At which pressure does the density of CoGe (P2_13) hit 9.436 g/cm³, within 0.020 g/cm³? We find out by running r2SCAN+rVV10 calculations in VASP 6.6.1. For this study, runs are limited to 0, 2, 4, 6 and 8 GPa, with nothing in between.

We start at 0 GPa and get 9.122 g/cm³. So far the result is too low. We know that pressure raises the density, so that points to 2 GPa as the next setting. It gives 9.221 g/cm³. A linear estimate from the last two points puts the target near 6.3 GPa, so we run the closest setting, 6 GPa, and get 9.404 g/cm³. The step helped but did not reach the target, so the next run goes further, to 8 GPa. It comes out at 9.489 g/cm³. No setting hits the target. The target of 9.436 g/cm³ falls between the results for 6 GPa and 8 GPa, but neither lands within the tolerance. The closest is 6 GPa, at 9.404 g/cm³. A straight line between the two puts the target at roughly 6.8 GPa.